### Adjusting strain along [100] under uniaxial stress to reach a given minimum direct gap in Al7Ga2As6P3 (Cm)

Goal: a minimum direct gap of 1.60 eV for Al7Ga2As6P3 (Cm), within 0.01 eV, set by strain along [100] under uniaxial stress. All runs are PBEsol calculations in VASP 6.6.1. The answer must come from runs at -4.5, -3, -1.5 and 0 %, since these are the only settings that can be computed.

Run 1 is at −3 %: 1.53 eV. The first value was too low. A run at −4.5 %, made to find the direction, gives 1.44 eV. A linear estimate from the last two runs puts the target at about −1.8 %. The run at −1.5 %, the closest setting, gives 1.60 eV. With this result inside the tolerance, the search ends. It took three runs.